The target is a formation energy of −2.43 eV/atom, with a tolerance of 0.09 eV/atom. The candidates are 16 crystals that contain magnesium. The formation energy comes from SevenNet-0+D3(BJ) calculations in SevenNet 0.13.0, one crystal at a time. Below is the volume per atom for every candidate. These values were calculated earlier.

| candidate | structure | volume per atom (Å³) |
|---|---|---|
| BaNa2MgP2O8 | P-3m1 | 12.3 |
| MgSnO2 | Cm | 17.0 |
| MgSnO3 | R-3 | 11.5 |
| Mg2TiSiO6 | R3 | 9.5 |
| MgSnO2 | I4mm | 17.1 |
| NaMgHCl2 | P2/m | 17.4 |
| Mg4ZnHgO6 | P-3m1 | 10.2 |
| SrMgHfPbO6 | Pmm2 | 14.8 |
| MgCdS2 | R3m | 23.7 |
| MgHf2O5 | Cmcm | 13.3 |
| K2BaMgP2O8 | P-3m1 | 13.3 |
| MgTiO3 | R3c | 10.3 |
| Mg2Cd2TeSe3 | P3m1 | 28.9 |
| MgZnTe2 | Pmn2_1 | 30.5 |
| MgZn2S3 | C222 | 20.4 |
| Mg2HfSiO6 | R3 | 10.1 |

Among crystals that contain magnesium, those with a larger volume per atom mostly have a higher formation energy. The search uses this as a guide. Starting with K2BaMgP2O8 gives −2.71 eV/atom. Too low. MgSnO2 (Cm) is chosen next for its larger volume per atom of 17.0 Å³. The result is −1.86 eV/atom. Linear estimate from the last two results: volume per atom of about 14.5 Å³. Nearest remaining candidate: SrMgHfPbO6, at 14.8 Å³. Result: −2.37 eV/atom. This crystal is the match. The search took three runs.